Value of the strain along [001] under uniaxial stress for a chosen mean nearest-neighbour distance in ZnCd5SeS5 (P2)

Which strain along [001] under uniaxial stress gives ZnCd5SeS5 (P2) a mean nearest-neighbour distance of 2.460 Å, within 0.001 Å? Runs with Stillinger-Weber in LAMMPS 22 Jul 2025 settle the question. Calculations are available only at the following settings: -3, -1.5, 0, +1.5 and +3 %.

The search begins at -1.5 %, with a result of 2.468 Å.

It is known that stretching a crystal usually moves its atoms apart. As the value is too high, the search moves to -3 % and obtains 2.460 Å. That meets the target: at -3 % the value is 2.460 Å, after two runs.